The task is to find, among 10 crystals that contain silver, one whose bulk modulus is 196 GPa within 5 GPa. The bulk modulus comes from PET-OMAD-S calculations in UPET, run for one candidate at a time.

The formation energy of each candidate is already known from earlier calculations:

| candidate | formation energy (eV/atom) |
|---|---|
| Cs2AgBiI6 (P4/mmm) | −0.95 |
| AgAuPt2 (C2/m) | 0.00 |
| Mg4Ag4BiSb3 (P-43m) | −0.22 |
| AgTe2Se (I4/mmm) | −0.03 |
| CsRbAg4I6 (Amm2) | −0.76 |
| KNa3Ag8S6 (Cm) | −0.44 |
| MgCdAg2 (Heusler) | −0.19 |
| CuAgHgSiSe4 (I-4) | −0.25 |
| NbAgSi2 (P4/nmm) | −0.31 |
| AlGaAg2Te4 (I-4) | −0.25 |

Among crystals that contain silver, a higher formation energy has mostly gone with a higher bulk modulus in earlier results, so the next candidate is chosen accordingly. I started with CsRbAg4I6 and got a bulk modulus of 10 GPa. The result is below the target, so I moved to a crystal with a higher formation energy, namely AgAuPt2 at 0.00 eV/atom. It gives 199 GPa. With 199 GPa, AgAuPt2 meets the target, reached in two runs.